## Screening crystals that contain fluorine by electronic permittivity

Target: an electronic permittivity of 2.53, within 0.02. Candidates: 11 crystals that contain fluorine. Method: PBE in VASP, one calculation per candidate. For every candidate, earlier calculations provide the minimum direct gap, listed below.

```
candidate          structure  minimum direct gap (eV)
Rb2PtF6                P-3m1                    2.528
BaLiF3      cubic perovskite                    6.667
K3TiF7                P4/mbm                    3.189
RbKCd2F6               Fm-3m                    3.097
ScF3               ReO3 type                    6.603
CsBe2BO3F2               R32                    5.953
GaHF2                 P4/mmm                    1.695
KMgF3       cubic perovskite                    7.292
LiPF6                    R-3                    7.528
KCdF3       cubic perovskite                    4.473
ZnF2                P4_2/mnm                    3.440
```

Earlier results for crystals that contain fluorine show that those with a larger minimum direct gap mostly have a lower electronic permittivity, which helps guide the choice. For the first candidate, KMgF3, the calculated electronic permittivity is 2.05. Since the value falls short, we turn to ZnF2, with a smaller minimum direct gap of 3.440 eV. The result is 2.53. That matches 2.53 closely enough, so this crystal is the one.